At what strain along [001] under uniaxial stress does the lattice thermal conductivity at 300 K of LiBeP (P4/nmm) reach 10.64 W/(m K), within 0.07 W/(m K)? Calculations with PBEsol in VASP 6.6.1 answer this. The choice of setting is limited to -0.75, 0, +0.75 and +1.5 %.

A first calculation at 0 % gives 10.17 W/(m K). The result lies below the target. Which way to move is not yet clear, so a second run follows at -0.75 %. It gives 10.63 W/(m K). Close enough to the target of 10.64 W/(m K). The search ends after two runs.